Among 10 films that contain arsenic, one with an ionisation energy of 5.226 eV (tolerance 0.020 eV) is sought. Each candidate is calculated in turn at the LDA level in CP2K 2026.2. Structures were taken from a prior relaxation with r2SCAN. Values of band gap for each candidate, from earlier calculations, are listed below.

```
candidate,crystal structure,film,band gap (eV)
Al2In3As5(11-20),R3m,8.4 Å,1.1
AlGa2As3(11-20),P3m1,10.0 Å,0.8
Al2AsN(010),Cm,8.9 Å,0.5
MgSnAs2(110),I-42d,6.5 Å,0.5
Ga5Sb2As2P(11-20),R3m,4.1 Å,1.3
In3SbAsP(100),Imm2,8.7 Å,0.5
Ga5As2P3(100),C2,17.5 Å,1.0
In3SbAs2(100),I-4m2,8.8 Å,0.6
Al3Ga2As5(11-20),R3m,8.0 Å,1.1
Al2GaInSbAs3(010),Cm,4.2 Å,1.7
```

In earlier results for films that contain arsenic, band gap and ionisation energy mostly increase together. Candidates are chosen accordingly. First run: Ga5As2P3(100), with an ionisation energy of 4.838 eV. Too low. Moving to a larger band gap, the next run is Al2GaInSbAs3(010) (band gap 1.7 eV), with a result of 5.423 eV. Above target. Next is Ga5Sb2As2P(11-20), with a smaller band gap (1.3 eV). Result: 5.235 eV. This is the required crystal. The search is complete after three runs.